Selecting from films that contain antimony by target ionisation energy

This brief searches 10 films that contain antimony for an ionisation energy of 4.974 eV within 0.050 eV. Candidates are calculated one by one with PBEsol in VASP 6.6.1.

The table sets out the mean nearest-neighbour distance of every candidate, as known from earlier calculations.

```
candidate            crystal structure                    film  mean nearest-neighbour distance (Å)
Mg4AlSb(11-20)                    R-3m                   4.7 Å                                 2.76
AlInSbP(11-20)                     R3m                   6.3 Å                                 2.50
Al2Ga4SbAsP4(11-20)                  –  8 Å, As at the surface                                 2.38
Al2In3Sb4As(11-20)                 R3m                   6.7 Å                                 2.68
SrAl2InSb(11-20)                  P3m1                   4.5 Å                                 2.82
AlBSbAs(11-20)                     R3m                   7.7 Å                                 2.19
MgZrSb2(11-20)                    R-3m                   4.0 Å                                 2.81
Ga4InSbAs4(11-20)                  R3m                   4.1 Å                                 2.45
Al4GaSb2As3(11-20)                 R3m                   6.2 Å                                 2.51
Ga3SbAsP(010)                       Cm                   4.1 Å                                 2.37
```

In films that contain antimony, as earlier results show, a lower ionisation energy mostly accompanies a larger mean nearest-neighbour distance. The search uses this as a guide.

1. First comes Mg4AlSb(11-20). Its ionisation energy is 3.692 eV.
2. Below target. Next is AlBSbAs(11-20), whose mean nearest-neighbour distance is smaller, at 2.19 Å. It returns 4.990 eV.

That matches the target of 4.974 eV within the tolerance, so this is the crystal looked for, found after two runs.